**Setting the in-plane stress of WS2 (P6_3/mmc) by biaxial strain in the (0001) plane**

This search determines the biaxial strain in the (0001) plane that brings the in-plane stress of WS2 (P6_3/mmc) to 8.770 GPa (tolerance 1.000 GPa). Each run is an LDA calculation in GPAW 26.7.0. Runs are available only at -3, -1.5, +1.5 and +3 %.

The first run, at -1.5 %, gives -5.034 GPa. Because more stretching needs more tensile stress, a value that is too low calls for a move toward +1.5 %. That run gives 4.514 GPa. A linear estimate from the last two runs puts the target near +2.8 %. The closest setting available is +3 %, and it yields 8.566 GPa. This meets the target of 8.770 GPa within the allowed deviation. No further runs are needed.